We looked for a crystal with a density of 7.410 g/cm³, give or take 0.200 g/cm³, among 13 crystals of three elements. Candidates were calculated one by one with PET-OMat-S in UPET 0.3.1. Here is the mean atomic mass of every candidate, known beforehand:

| candidate | structure | mean atomic mass (u) |
|---|---|---|
| Cd8Te7S | Pmmm | 114.0 |
| Mg2FeH6 | Fm-3m | 12.3 |
| Al3Cu2Rh | P4/mmm | 51.8 |
| VInO4 | Cmmm | 38.3 |
| MgCdO2 | P4/mmm | 42.2 |
| Nb2SeS | P-6m2 | 74.2 |
| GeTeO4 | Cmmm | 44.0 |
| BaAl9Fe2 | P6/mmm | 41.0 |
| Al2NiCu | P4/mmm | 44.1 |
| NaTlO2 | R-3m | 64.8 |
| CeOs4P12 | Im-3 | 74.9 |
| Al4FeOs | Pmc2_1 | 59.0 |
| Pb3SeS2 | I4/mmm | 127.4 |

Since earlier results for crystals of three elements show a higher mean atomic mass mostly going with a higher density, the search follows that pattern when choosing candidates.

1. We start with Mg2FeH6, which gives 2.799 g/cm³.
2. That is too low, so next comes a crystal with a higher mean atomic mass: Cd8Te7S, at 114.0 u. It gives 6.794 g/cm³.
3. Since that is too low, we pick Pb3SeS2, whose mean atomic mass is higher at 127.4 u. Its result is 7.532 g/cm³.

That fits, so the search stops with this crystal.